**Finding the thickness of a film with (100) faces that gives Na2TeO3 (Pma2) its target electron affinity**

We want the thickness of a film with (100) faces at which the electron affinity of Na2TeO3 (Pma2) comes to 1.41 eV, give or take 0.01 eV. Calculations with PBE in VASP should tell us. The settings available for runs are 5.3, 10.6, 15.9 and 21.2 Å, and only those.

Our first run is at 5.3 Å. It comes out at 1.34 eV. Too low at the very first setting, which was already at the edge of the range. So the search can only continue on one side, and 10.6 Å is the next stop. It returns 1.42 eV. Close enough to the target of 1.41 eV, so we are done after two runs.